## LaTiAlPbO6 (F-43m): volume per atom against strain along [001] under uniaxial stress

Target: volume per atom of LaTiAlPbO6 (F-43m) equal to 11.71 Å³ ± 0.01 Å³, varying the strain along [001] under uniaxial stress. Method: MACE-MPA-0+D3(BJ), run in MACE 0.3.16. The set of permitted settings is restricted to 0, +1, +2 and +3 %.

The first run, at 0 %, gives 11.57 Å³. The current result is too low, and stretching a crystal usually gives it more volume. The search therefore moves to +1 %. Result: 11.61 Å³. Assuming a straight line through the last two results, the target lies near +3.5 %. The run is made at the closest available setting, +3 %, and gives 11.71 Å³. With this result the target of 11.71 Å³ is reached within the tolerance, and the search stops.